Goal: find the pressure that brings the mean nearest-neighbour distance of InAgPCl (P-6m2) to 2.6179 Å, give or take 0.0050 Å. Method: rVV10, code: VASP. Calculations can be done at 0, 2, 4 and 6 GPa, and at no other setting.

Our first setting is 6 GPa. It gives 2.5916 Å. Our last value was too low, and since pressure usually brings the atoms closer together, we know where to look next. The run at 2 GPa gives 2.6551 Å. A linear estimate from the last two runs points to about 4.3 GPa. We run at the closest available setting, 4 GPa, and get 2.6207 Å. This is within the tolerance, and the search is complete after three runs.

The runs described above are listed below in the order in which they were made.

\begin{tabular}{lr}
\hline
pressure (GPa) & mean nearest-neighbour distance (Å) \\
\hline
6 & 2.5916 \\
2 & 2.6551 \\
4 & 2.6207 \\
\hline
\end{tabular}